Our goal is an entropy at 298 K of 31.6 J/(K·mol of atoms) for NaYS2 (R-3m), within 0.1 J/(K·mol of atoms), and the setting we can change is the share of Y replaced by Lu. We find it by running PBEsol calculations in VASP. It helps to know from the start that runs are possible only at 0, 33.3, 66.7 and 100 % and at no setting in between.

As a starting point we choose 33.3 %, and the calculation gives 30.9 J/(K·mol of atoms). The value is below the target. With only one result, we do not yet know which direction raises it, so we try 100 % next and get 31.8 J/(K·mol of atoms). Since the target is between what we found at 33.3 % and at 100 %, we next run at 66.7 %, which sits between these settings. The result is 31.3 J/(K·mol of atoms). Between 66.7 % and 100 % there is no further setting to try, and the target of 31.6 J/(K·mol of atoms) falls between their results. Since neither lies within the tolerance, no setting matches. Of the two, 100 % comes closest, giving 31.8 J/(K·mol of atoms). Joining the two results by a straight line, we would reach the target at about 87 %.